Among 10 crystals that contain aluminium, one is wanted with a longitudinal speed of sound of 6.129 km/s, give or take 0.070 km/s. The longitudinal speed of sound comes from revPBE calculations in SIESTA 5.4.2, run for one candidate at a time.

To guide the choice, the mean atomic mass is known for all candidates:

```
candidate         mean atomic mass (u)
Al2NiCu (P4/mmm)                  44.1
Al3SbAs2 (Imm2)                   58.8
LaMgAlAu (F-43m)                  96.8
AlMoN2 (P-3m1)                    37.7
InAlN2 (P-4m2)                    42.5
AlRu (CsCl type)                  64.0
Al3Sb2As (Imm2)                   66.6
AlNi (CsCl type)                  42.8
YAlN2 (P3m1)                      36.0
Al3As2P (P3m1)                    43.6
```

For crystals that contain aluminium, earlier results point to a simple pattern: the mean atomic mass and the longitudinal speed of sound tend to move in opposite directions. A higher mean atomic mass mostly means a lower longitudinal speed of sound, and the choice follows from that.

The first crystal calculated is Al3Sb2As. Its longitudinal speed of sound is 4.965 km/s. That is below the target. Next comes Al2NiCu, with a lower mean atomic mass of 44.1 u, and it gives 6.171 km/s. That matches 6.129 km/s within the tolerance, so this crystal is the one sought, found after two runs.